Search over pressure for a chosen mean nearest-neighbour distance of CuPt3 (Pmmm)

Aim of these runs: find the pressure at which the mean nearest-neighbour distance of CuPt3 (Pmmm) comes to 2.668 Å within 0.002 Å. Method: PET-MAD-S 1.6, program: UPET 0.3.1. The settings available to me are 0, 2.5, 5, 7.5 and 10 GPa, and no others.

At 0 GPa the first run gives 2.708 Å. Pressure usually brings the atoms closer together. With the current value too high, that points me to 2.5 GPa, and the run there gives 2.697 Å.

From a straight line through the last two runs the target should lie at about 9.1 GPa. At 10 GPa, the closest I can use, I get 2.668 Å. The result matches the target of 2.668 Å closely enough, so I end the search.